My aim is a crystal among 12 films that contain platinum with a maximum atomic spin moment of 2.80 μB, give or take 0.20 μB. I run PBE calculations in CP2K for one candidate after another.

For each candidate, the density of states near the Fermi level from earlier calculations is listed below.

\begin{tabular}{lrrr}
\hline
candidate & crystal structure & film & DOS within 0.2 eV of the Fermi level (states/eV per atom) \\
\hline
Sc2Mn3Pt5Sb5(110) & – & 11 Å, Sc at the surface & 0.32 \\
Mn3Pt5Re2Sb5(110) & – & 11 Å, Re at the surface & 0.49 \\
NiPdPt3(100) & – & 8 Å, Ni at the surface & 1.94 \\
Fe3Pt(111) & Cu3Au type & 6.5 Å & 1.23 \\
FeCoPt(0001) & – & 12 Å, Pt at the surface & 0.73 \\
Mn3Fe3Pt2(111) & – & 9 Å, Mn at the surface & 1.03 \\
Fe2Ni2Pt(100) & – & 7 Å, Pt at the surface & 1.04 \\
MnPt3(111) & Cu3Au type & 6.7 Å & 1.04 \\
PdPt3Ru(100) & – & 8 Å, Ru at the surface & 1.80 \\
Mn3Cu2Pt5Sb5(110) & – & 11 Å, Cu at the surface & 0.44 \\
MnPtSb(110) & – & 11 Å, Mn at the surface & 0.43 \\
VPt3(111) & Cu3Au type & 4.5 Å & 1.00 \\
\hline
\end{tabular}

For films that contain platinum, the maximum atomic spin moment is mostly smaller where the density of states near the Fermi level is higher, according to earlier results. This guided my choice.

Starting with Mn3Cu2Pt5Sb5(110), I get 4.46 μB for the maximum atomic spin moment.

Above target, so the next candidate is VPt3(111), with a higher density of states near the Fermi level of 1.00 states/eV per atom. It gives 0.00 μB.

From a linear estimate over the last two runs, the density of states near the Fermi level should be about 0.65 states/eV per atom. The closest remaining candidate is FeCoPt(0001) at 0.73 states/eV per atom, which gives 2.85 μB.

This crystal meets the target of 2.80 μB, and I stopped the search here.